# Which biaxial strain in the (0001) plane gives GaInS2 (P-6m2) the effective hole mass we want

So for GaInS2 (P-6m2), we're looking for the biaxial strain in the (0001) plane where the effective hole mass comes out at 0.41 mₑ, within 0.01 mₑ. The runs are PBE+D3(BJ), done in VASP. We can't pick any setting we like. We can run at -1, 0, +1 and +2 %, and only there.

At +1 %, the result is 0.34 mₑ. That's our starting point.

We're below the target. Which way to move? One run can't say. So we try -1 %, and get 0.40 mₑ.

That is close enough to 0.41 mₑ. The search is done after two runs.